Target density for GaSe (P6_3/mmc) and the strain along [1-100] under uniaxial stress that yields it

This entry searches for the strain along [1-100] under uniaxial stress at which GaSe (P6_3/mmc) has a density of 5.23 g/cm³, within 0.01 g/cm³. All runs use LDA in CP2K. Runs are available only at -1.5, -0.75, 0, +0.75 and +1.5 %.

At +1.5 %, the first run gives 5.14 g/cm³.

Current value: too low. It is known that stretching a crystal usually lowers its density. That points to +0.75 %, which gives 5.17 g/cm³.

A straight line through the two latest runs meets the target at about -0.75 %. At -0.75 %, the nearest setting, the run gives 5.21 g/cm³.

A linear estimate from the last two runs puts the target at about -1.50 %. The next run is at -1.5 %, the nearest setting. Result: 5.23 g/cm³.

That is close enough to 5.23 g/cm³. Search done after four runs.